For InSiTe3 (single layer), the question is which share of Te replaced by S yields a lattice parameter a of 6.32 Å within 0.04 Å. Calculations with PBEsol, carried out in VASP, provide the answer. Calculations are available only at the following settings: 0, 16.7, 66.7, 83.3 and 100 %.

The first run, at 100 %, gives 6.18 Å. Starting from an end setting, the search obtained a value below the target, so only settings on the opposite side remain under consideration. Of these, 66.7 % is taken next and gives 6.45 Å.

Fitting a straight line to the last two results gives an estimate of about 83 %. The nearest available choice is 83.3 %, where the calculation returns 6.34 Å. This meets the target: at 83.3 %, the value is 6.34 Å, close enough to 6.32 Å. The search took three runs.

The runs discussed so far are gathered below, arranged in the sequence in which they were performed.

| share replaced (%) | a (Å) |
|---|---|
| 100 | 6.18 |
| 66.7 | 6.45 |
| 83.3 | 6.34 |